A crystal with the wanted elastic constant C11 among crystals of three elements

The target was an elastic constant C11 of 84.73 GPa, within 10.00 GPa. The candidates were 16 crystals of three elements. I calculated one at a time, with SevenNet-0 in SevenNet. The table lists the mean nearest-neighbour distance of every candidate. These values come from earlier calculations.

<table>
<tr><th>candidate</th><th>mean nearest-neighbour distance (Å)</th></tr>
<tr><td>Sr4P2O (I4/mmm)</td><td>2.70</td></tr>
<tr><td>YVRu2 (P4/mmm)</td><td>2.69</td></tr>
<tr><td>CuScO2 (R-3m)</td><td>1.92</td></tr>
<tr><td>MnAl2Ir (P4/mmm)</td><td>2.60</td></tr>
<tr><td>Sc3AlN4 (Pm-3m)</td><td>2.21</td></tr>
<tr><td>NiRuSn8 (I-4c2)</td><td>2.75</td></tr>
<tr><td>MnCr2As3 (P-3m1)</td><td>2.51</td></tr>
<tr><td>Zr3HfN4 (P4/mmm)</td><td>2.27</td></tr>
<tr><td>Mn2FeNi9 (P4/mmm)</td><td>2.50</td></tr>
<tr><td>LiGa2Au (Heusler)</td><td>2.77</td></tr>
<tr><td>Sc3InO6 (R3)</td><td>2.09</td></tr>
<tr><td>NbRh6Mo (P-6m2)</td><td>2.72</td></tr>
<tr><td>Zr4C3O (R-3m)</td><td>2.29</td></tr>
<tr><td>Zr3HfO8 (R-3m)</td><td>2.21</td></tr>
<tr><td>NaInO (P4/mmm)</td><td>2.33</td></tr>
<tr><td>TaW2N3 (P-6m2)</td><td>2.20</td></tr>
</table>

Earlier results for crystals of three elements show that those with a larger mean nearest-neighbour distance mostly have a lower elastic constant C11. I used that to pick the next candidate.

1. First up was NbRh6Mo. The result was 315.80 GPa.
2. The value was too high, so the next candidate needed a larger mean nearest-neighbour distance. LiGa2Au has 2.77 Å. Its result was 54.24 GPa.
3. That is too low, so I picked a crystal with a smaller mean nearest-neighbour distance: NiRuSn8, at 2.75 Å. It gave 88.32 GPa.

That matches 84.73 GPa within the tolerance. This is the one. It took three runs.